The search covers 13 crystals of space group Pmmm that contain carbon. The goal is a density of 12.0 g/cm³ within 0.3 g/cm³, calculated for each candidate in turn with PBE in GPAW 26.7.0.

You start from the known mean atomic masses of the candidates, listed below.

\begin{tabular}{lr}
\hline
candidate & mean atomic mass (u) \\
\hline
Cu3TeC & 66.05 \\
Cd3SeC & 85.64 \\
Cd3CS & 76.26 \\
Ta5NbC6 & 89.14 \\
Ta5AlC6 & 83.65 \\
Ta5VC6 & 85.65 \\
ZrTi2VC4 & 35.74 \\
TiTa3C4 & 79.85 \\
Hf4P3C & 102.36 \\
Cd3TeC & 95.37 \\
Hf4CN3 & 96.00 \\
TiTa7C8 & 88.16 \\
Cu3SeC & 56.32 \\
\hline
\end{tabular}

Earlier results for crystals of space group Pmmm that contain carbon show that a higher mean atomic mass mostly goes with a higher density. We use this to choose the next candidate. You start with Ta5AlC6, which gives 12.6 g/cm³. Too high, so you choose Cd3CS, whose mean atomic mass is lower at 76.26 u. The calculation gives 6.1 g/cm³. Too low, so you choose TiTa3C4, whose mean atomic mass is higher at 79.85 u. The calculation gives 12.1 g/cm³. The value is close enough to 12.0 g/cm³, so this crystal is the answer.